Goal: a band gap of 2.30 eV for Mg4Zn3O7 (R3m), within 0.01 eV, by adjusting the pressure. All runs use PBE in VASP. Runs are possible at 0, 2, 4 and 8 GPa, and at no settings outside this list.

At 0 GPa, the first calculation yields 2.17 eV. Run one was made at the extreme setting and fell short of the target. With the remaining settings all on one side, 4 GPa came next. Its result was 2.30 eV. This result is close enough to the target of 2.30 eV, and I end the search after two runs.